In this example we search 11 crystals of space group R-3m for one with a minimum optical phonon frequency of 185 cm⁻¹, within 4 cm⁻¹. Each candidate's minimum optical phonon frequency is calculated in turn with PET-OMAD-S in UPET. The table below lists the volume per atom of each candidate, taken from earlier calculations.

| candidate | volume per atom (Å³) |
|---|---|
| NaScSe2 | 22.46 |
| Ba2SbCl | 38.60 |
| Sr2PI | 33.27 |
| LiInO2 | 10.86 |
| Sc2AlInN4 | 10.79 |
| Ta3Al4C6 | 11.12 |
| HgPbTe2 | 30.00 |
| MgZn4GaOs2 | 14.03 |
| ZrVC2 | 10.59 |
| LiSbTe2 | 27.31 |
| LiCoSe2 | 16.17 |

Earlier results for crystals of space group R-3m show that those with a larger volume per atom mostly have a lower minimum optical phonon frequency. We use this to guide our choice. We start with LiInO2, whose minimum optical phonon frequency comes out as 123 cm⁻¹. The result is below the target, so the next candidate should have a smaller volume per atom. We choose ZrVC2, with 10.59 Å³, and get 187 cm⁻¹. This lies within the tolerance, so we have found our crystal after two runs.